Which of the 8 crystals of space group P2/m that contain molybdenum reaches a Debye temperature of 436.11 K, within 5.00 K? The candidates are calculated in turn with r2SCAN, using the unnamed code.

For each candidate, the volume per atom has already been calculated. These values are collected in the following table.

| candidate | volume per atom (Å³) |
|---|---|
| TiNbMo2 | 16.266 |
| TiMo3 | 15.620 |
| WMo3 | 15.712 |
| NbWMo2 | 16.206 |
| HfVMo2 | 16.265 |
| ZrVMo2 | 16.399 |
| TaNbMo2 | 16.672 |
| NbMo3 | 16.140 |

In earlier results for crystals of space group P2/m that contain molybdenum, the volume per atom and the Debye temperature mostly move in opposite directions: a larger volume per atom goes with a lower Debye temperature. This is used to select the next candidate. We begin with ZrVMo2, which gives 314.18 K. This is too low, so a crystal with a smaller volume per atom is chosen next: WMo3, with a volume per atom of 15.712 Å³. It gives 437.81 K. This agrees with the target of 436.11 K within the tolerance, which identifies the crystal sought after two runs.